Finding the biaxial strain in the (001) plane that gives CoSi2 (fluorite) the strain normal to the plane we want

Here is how I looked for the biaxial strain in the (001) plane that brings the strain normal to the plane of CoSi2 (fluorite) to 1.4 %, within 0.2 %. All runs used RPBE in SIESTA 5.4.2. Runs are possible at -2, -1, +1 and +2 % and at no setting in between.

At +1 %, the first result was −1.2 %. With the current value too low, and given that a crystal that is stretched in a plane usually gets thinner across it, the sensible next step was −1 %. It produced 1.3 %. Since that falls inside the tolerance, no further runs were needed. In total it took two runs.